### A search over crystals of four elements for a target formation energy

Take 10 crystals of four elements. We look for a formation energy of -2.232 eV/atom, with a tolerance of 0.100 eV/atom. We calculate one crystal after another with PBE in VASP.

The mean atomic mass is available for all candidates. Here are the values:

| candidate | structure | mean atomic mass (u) |
|---|---|---|
| Ga7BiAs3N3 | R3m | 69 |
| CaIn2AsP | P6_3mc | 75 |
| TiTa2CN2 | Pm | 75 |
| AlCo2Ag2Bi | P3m1 | 95 |
| Ni6Pd14Bi6Sb | R-3 | 119 |
| MnZn5Ir6C3 | Pmma | 105 |
| MnZnNiO4 | Imma | 35 |
| Al4Ga4P3N5 | Pm | 34 |
| MgSc6HfO12 | C2 | 33 |
| GdGa2InO6 | Cm | 51 |

We can lean on earlier results for crystals of four elements. In those, the formation energy is mostly higher where the mean atomic mass is higher. So we pick candidates with that in mind.

First up is Ga7BiAs3N3, which gives 0.001 eV/atom. The value is above the target. Next comes a crystal with a lower mean atomic mass: Al4Ga4P3N5, at 34 u. Its result is -0.533 eV/atom. Too high. We move to MgSc6HfO12, whose mean atomic mass is lower at 33 u. That gives -3.298 eV/atom. Start with the rule that guided the search. Combined with our results, it says the mean atomic mass should lie between 33 u and 34 u. Then compare that with the candidates still untried. There is no overlap. The nearest we came was -3.298 eV/atom, for MgSc6HfO12. So we stop here without finding the crystal we wanted.